We look for the pressure that brings the lattice parameter b of CsCu2Br3 (Cmcm) to 11.6704 Å, to within 0.0600 Å, calculating with PBEsol in VASP. Only the settings 0, 1, 2 and 3 GPa were available for the calculations.

Starting with 0 GPa, we get 12.7068 Å.

The value so far is too high. Since pressure usually shortens the lattice parameters, the next setting should lie on the side that corrects this, so we try 1 GPa, which gives 11.9678 Å.

The last step went the right way but not far enough, so we go further, to 2 GPa. It gives 11.7097 Å.

With this result inside the tolerance, we can stop the search.

For reference, every run from this section is collected in the following table, in the order it was carried out.

| pressure (GPa) | b (Å) |
|---|---|
| 0 | 12.7068 |
| 1 | 11.9678 |
| 2 | 11.7097 |